Runs with PET-OMat-S in UPET 0.3.1 were made to find the pressure at which Al2BN3 (P3m1) had a lattice parameter c of 14.26 Å, within 0.01 Å. Calculations could be carried out only at 0, 2, 4, 6 and 8 GPa.

Starting at 0 GPa, the calculated value was 14.40 Å. Because pressure usually shortens the lattice parameters, a result that was too high indicated which side to search next. The workflow ran 4 GPa and obtained 14.33 Å. Following a straight line through the last two points, the target was expected at about 8.0 GPa. The next run, at 8 GPa, gave 14.26 Å. This was within the tolerance of the target, and the search ended after three runs.